### The maximum zone-centre phonon frequency without LO shift across crystals of space group P4/mmm: looking for a given value

There are 14 crystals of space group P4/mmm to choose from. The target is a maximum zone-centre phonon frequency without LO shift of 824 cm⁻¹, with a tolerance of 20 cm⁻¹. The candidates are calculated one after another with SevenNet-l3i5 in SevenNet 0.13.0. Each candidate has a known mean atomic mass. These values are given below.

| candidate | mean atomic mass (u) |
|---|---|
| KScSn2O6 | 41.75 |
| NiAuSn4 | 121.75 |
| LaYAl2O6 | 37.78 |
| CsInSn2O6 | 58.11 |
| Ti2GePbO6 | 47.16 |
| InAuO | 109.26 |
| RbLaSn2O6 | 55.78 |
| Ti2Pb2O5 | 65.57 |
| Fe7Pd6Pt | 87.47 |
| Al8CoNi3 | 37.57 |
| Sr2NbPbO6 | 57.13 |
| Ba2ScSbO6 | 53.74 |
| Cs2HgPBr6 | 97.68 |
| HfRuPb2O6 | 79.00 |

Among crystals of space group P4/mmm, a higher mean atomic mass mostly goes with a lower maximum zone-centre phonon frequency without LO shift. This is known from earlier results. It helps us choose the next candidate. First, NiAuSn4 is calculated. The result is 114 cm⁻¹. The value lies below the target. A crystal with a lower mean atomic mass is therefore next. This is KScSn2O6, at 41.75 u. The result is 822 cm⁻¹. This crystal meets the target. No further candidates need to be checked.